# Minimum direct gap across a set of crystals that contain oxygen

The aim is to find, among 11 crystals that contain oxygen, one with a minimum direct gap of 7.2 eV within 0.2 eV. Candidates are calculated one after the other with G0W0@PBE in VASP 6.6.1. All calculations start from structures relaxed with PBEsol.

The known mean atomic mass of the candidates is as follows.

```
candidate,structure,mean atomic mass (u)
Mg2VBO6,R3,20.64
MgCO3,R-3c,16.86
AgNbO3,cubic perovskite,49.75
GeSnO4,Pnc2,42.56
Na3VO4,I-42m,22.99
B3BiO6,C2,33.74
SiGe3O8,Immm,31.16
MgZn2CdO4,Amm2,41.43
SrO,NiAs type,51.81
Na2SiO3,Cmc2_1,20.34
BaTi2PbO6,Pmm2,53.63
```

Earlier results for crystals that contain oxygen show that those with a higher mean atomic mass mostly have a smaller minimum direct gap. This trend guides the choice of candidates.

A first calculation for BaTi2PbO6 gives 3.9 eV. Below the target, the search moves to a lower mean atomic mass and takes B3BiO6 (33.74 u). This gives 6.3 eV. Joining the last two results by a straight line gives about 26.28 u as the mean atomic mass for the target. Na3VO4, with 22.99 u, is nearest among those left and gives 6.5 eV. Being below the target, this calls for a lower mean atomic mass. Na2SiO3, at 20.34 u, gives 7.1 eV. This result lies within the tolerance, so this crystal is the one looked for.